# Screening crystals that contain carbon for a chosen minimum direct gap

I looked among 12 crystals that contain carbon for a minimum direct gap of 1.6 eV, within 0.2 eV. The minimum direct gap was calculated for one candidate after another, with LDA in CP2K. Earlier calculations give the volume per atom of all candidates, as listed below.

| candidate | structure | volume per atom (Å³) |
|---|---|---|
| Si2GeC | I-42d | 14.4 |
| Si6GeC5 | P31m | 11.4 |
| SiC | wurtzite | 10.1 |
| CO2 | P3_221 | 7.0 |
| FeTe2C2N2 | C2/m | 17.6 |
| Si2CO6 | C222 | 11.3 |
| Si4GeC5 | I-4m2 | 10.3 |
| GeC | wurtzite | 11.4 |
| Si4PbC5 | I-4 | 11.2 |
| Al4C3 | R-3m | 11.1 |
| KCdHCO3 | P-6m2 | 12.7 |
| MgZn3C4N8 | R-3m | 10.3 |

I relied on a trend seen in earlier results for crystals that contain carbon: where the volume per atom is larger, the minimum direct gap mostly falls. My first calculation was for SiC. The result is 4.0 eV. That is too high, so I turned next to a crystal with a larger volume per atom: Si2GeC, whose volume per atom is 14.4 Å³. It gives 0.5 eV. A straight line through the last two results puts the target at a volume per atom of about 13.0 Å³. Of the remaining candidates, KCdHCO3 comes nearest, at 12.7 Å³. It gives 1.3 eV. That is too low, so I turned next to a crystal with a smaller volume per atom: Si6GeC5, whose volume per atom is 11.4 Å³. It gives 1.5 eV. This is the crystal sought, with a value that matches 1.6 eV within the tolerance.